Target effective electron mass among crystals that contain aluminium

We look among 11 crystals that contain aluminium for an effective electron mass of 0.19 mₑ within 0.02 mₑ, calculating one candidate after another with LDA in Quantum ESPRESSO. Each candidate's minimum direct gap, taken from earlier calculations, is listed below.

| candidate | minimum direct gap (eV) |
|---|---|
| Al2GaN3 (P-3m1) | 4.01 |
| AlIn2As2P (Cm) | 0.64 |
| Y3Al5N8 (Cmm2) | 1.21 |
| AlBN2 (P-4m2) | 2.98 |
| Al2InP3 (I-4m2) | 1.64 |
| Al3In3As5P (P3m1) | 0.47 |
| Al3Sb2P (I-4m2) | 0.81 |
| AlIn4As2P3 (R3m) | 0.36 |
| Al2Ga2InP5 (Imm2) | 1.37 |
| AlPSe4 (I-4) | 1.48 |
| LiAlO2 (R-3m) | 6.91 |

The choice is guided by earlier results for crystals that contain aluminium: a larger minimum direct gap mostly means a larger effective electron mass.

First: Al3In3As5P, giving 0.05 mₑ. The result is too low. Al2InP3, with the larger minimum direct gap of 1.64 eV, follows and gives 0.33 mₑ. Linear estimate from the last two results: minimum direct gap about 1.05 eV. Closest remaining: Y3Al5N8 at 1.21 eV, result 0.41 mₑ. Y3Al5N8 contradicts the rule of thumb, moving away from the target. The minimum direct gap is not all that counts, and the search goes on. To come down, the search turns to a smaller minimum direct gap: AlIn2As2P (minimum direct gap 0.64 eV) yields 0.05 mₑ. By a straight line through the last two results, the target lies at a minimum direct gap of about 0.86 eV, so Al3Sb2P (0.81 eV) is next: 0.19 mₑ. So this crystal is the one sought.